Among 12 crystals of the CdI2 type, one with an electron mean free path at 300 K of 20 nm is sought. The tolerance is 1 nm. Calculations run one by one with the unnamed code and PBEsol.

Each candidate has a Fermi velocity from earlier calculations. These values are collected in the table.

\begin{tabular}{lr}
\hline
candidate & mean Fermi velocity (×10⁵ m/s) \\
\hline
RhRu2 & 5.468 \\
Al2Pt & 7.106 \\
Al2Cu & 9.376 \\
Ag2O & 3.874 \\
W2Mo & 7.931 \\
TaW2 & 7.730 \\
IrRu2 & 6.023 \\
Nb2C & 3.000 \\
TaRe2 & 6.256 \\
CaSi2 & 6.495 \\
CuPt2 & 4.601 \\
Cu2Ir & 4.229 \\
\hline
\end{tabular}

For crystals of the CdI2 type, the Fermi velocity and the electron mean free path at 300 K tend to rise together. A higher Fermi velocity usually means a longer electron mean free path at 300 K. The search uses this pattern.

The search starts with Cu2Ir. The result is 10 nm. The target is higher. Hence Al2Pt is tried, whose Fermi velocity is higher at 7.106 ×10⁵ m/s. Its value is 14 nm. The value is too low. The search moves to a higher Fermi velocity. For Al2Cu, with 9.376 ×10⁵ m/s, the result is 20 nm. The target of 20 nm is met by Al2Cu, with 20 nm. The search used three runs.